## Identifying a crystal with the target minimum direct gap among crystals of space group P3m1 that contain phosphorus

We search 11 crystals of space group P3m1 that contain phosphorus for a minimum direct gap of 0.37 eV, within 0.07 eV, with one PBE+D3(BJ) calculation in CP2K per candidate. The calculations use structures previously relaxed with PBEsol.

The mean atomic mass of each candidate is already known:

| candidate | mean atomic mass (u) |
|---|---|
| AlGaIn2P4 | 56.28 |
| AlGa2P3 | 43.23 |
| Al4Ga2As5P | 54.41 |
| GaIn3P4 | 67.26 |
| AlIn5As3P3 | 76.56 |
| Al2AsP | 39.96 |
| AlInP2 | 50.94 |
| Al3AsP2 | 36.30 |
| Al2SbP | 51.67 |
| Ga3InP4 | 55.99 |
| AlGaInP3 | 50.74 |

For crystals of space group P3m1 that contain phosphorus, earlier results indicate that the minimum direct gap is mostly smaller where the mean atomic mass is higher. This guides the choice.

GaIn3P4 comes first and gives 0.51 eV. This is too high, so a crystal with a higher mean atomic mass follows: AlIn5As3P3 (76.56 u), which gives 0.35 eV. This is the crystal sought, and the search ends.